The question is at which pressure the mean nearest-neighbour distance of MnNiSi (P6_3/mmc) reaches 2.3209 Å, within 0.0010 Å. I answer it with PBEsol calculations in VASP. I can run the calculations at 0, 1.5, 3 and 6 GPa and at no other settings.

My first run is at 0 GPa. It gives 2.3446 Å. At this point the result is too high, and pressure usually brings the atoms closer together. That points to 3 GPa, and the run there gives 2.3328 Å. Going by a straight line through the last two points, the target lies at about 6.0 GPa. So I take 6 GPa, the nearest setting, which gives 2.3215 Å. This lies within the tolerance, so I stop the search.